This search asks which of 8 crystals that contain nitrogen reaches a band gap of 0.5 eV, within 0.1 eV. We use r2SCAN in GPAW and calculate one candidate at a time. Before these calculations, the structures had been relaxed with another method, PBE. We do not need to calculate the mean atomic mass, because it is already known for all candidates, and the table lists it.

| candidate | structure | mean atomic mass (u) |
|---|---|---|
| InB3N4 | P-43m | 25 |
| YScGa4N6 | Cm | 41 |
| ScAlGaBN4 | Aem2 | 26 |
| Sn3N4 | I-43d | 59 |
| YGa4InN6 | Cm | 47 |
| AlGaInN3 | Cc | 42 |
| GeSnN2 | Ima2 | 55 |
| MgSnN2 | R3m | 43 |

For crystals that contain nitrogen, earlier results show that the mean atomic mass and the band gap mostly move in opposite directions, so that a higher mean atomic mass goes with a smaller band gap. We used this trend to pick the next candidate.

The calculation for YGa4InN6, the first candidate, gives 1.8 eV.

This is too high, so we next take a crystal with a higher mean atomic mass: Sn3N4, whose mean atomic mass is 59 u. It gives 0.5 eV.

That matches the target of 0.5 eV, and so this crystal is the one sought. The search took two runs in total.